Search among point defects in crystals that contain oxygen for a crystal with a set defect formation energy

The question addressed is which of 15 point defects in crystals that contain oxygen has a defect formation energy of 17.8 eV, within 0.8 eV. The defect formation energy is calculated one candidate at a time with LDA in Quantum ESPRESSO 7.5. The outward shift of the neighbours of each candidate, as known from earlier calculations, is listed in the following table.

\begin{tabular}{lrrr}
\hline
candidate & crystal structure & defect & mean outward shift of neighbours (Å) \\
\hline
Hf3TiO8 & I-42m & Hf vacancy (4-fold site), cell of 23 atoms & 0.257 \\
K3TaSb2O9 & P-3m1 & O vacancy (next to 2 Sb), cell of 29 atoms & -0.030 \\
GeO2 & P4\_2/mnm & O vacancy, cell of 23 atoms & -0.059 \\
ZrNbO4 & P-4m2 & Nb-on-Zr antisite, cell of 24 atoms & -0.035 \\
Zr3HfO8 & Pmm2 & O vacancy (site 1 of 6), cell of 23 atoms & -0.055 \\
MgZn3Cd2O6 & P3m1 & Zn vacancy (site 1 of 3), cell of 35 atoms & 0.303 \\
MgZnO2 & R-3m & Mg-on-Zn antisite, cell of 28 atoms & -0.022 \\
MgO2 & Pa-3 & Mg vacancy, cell of 23 atoms & 0.105 \\
ZrHfO4 & Pc & Hf-on-Zr antisite, cell of 24 atoms & -0.010 \\
NaLiNb2O6 & R3 & Nb vacancy (site 1 of 2), cell of 39 atoms & 0.225 \\
Na3ClO & Pm-3m & Na vacancy, cell of 34 atoms & 0.059 \\
InGaZnO4 & R3m & Ga-on-Zn antisite, cell of 28 atoms & -0.088 \\
Mg2ZnO3 & P-3m1 & Mg-on-Zn antisite, +1.2\% biaxial strain in the (0001) plane, cell of 24 atoms & -0.019 \\
Mg3Zn5O8 & Amm2 & Mg vacancy (site 2 of 2), cell of 31 atoms & 0.221 \\
BaTiO3 & cubic perovskite & O vacancy, cell of 39 atoms & 0.117 \\
\hline
\end{tabular}

In choosing candidates, use is made of earlier results for point defects in crystals that contain oxygen, in which a higher defect formation energy was mostly found where the outward shift of the neighbours was larger.

A first calculation was made for the Mg-on-Zn antisite in MgZnO2, giving -3.0 eV.

To bring the result up, a candidate with a larger outward shift of the neighbours is needed. The next calculation is for the Hf vacancy in Hf3TiO8, with an outward shift of the neighbours of 0.257 Å, and gives 17.8 eV.

The target is reached with the Hf vacancy in Hf3TiO8, whose result is 17.8 eV, after two runs.